**Determination of the share of Ba replaced by Sr that gives Ba3Zr2SnO9 (Cmmm) the required band gap**

At which share of Ba replaced by Sr does Ba3Zr2SnO9 (Cmmm) attain a band gap of 5.735 eV, within a tolerance of 0.010 eV? Calculations with B3LYP in the unnamed plane-wave code are used to answer this. The geometries were taken from an earlier relaxation carried out with r2SCAN. The set of admissible settings is restricted to 0, 33.3, 66.7 and 100 %.

The search begins at 33.3 %, where the result is 5.630 eV. Being below the target, this result calls for a second run to show the direction of change. At 66.7 %, the value is 5.732 eV. The run at 66.7 % gives 5.732 eV, which satisfies the target of 5.735 eV. The search is complete after two runs.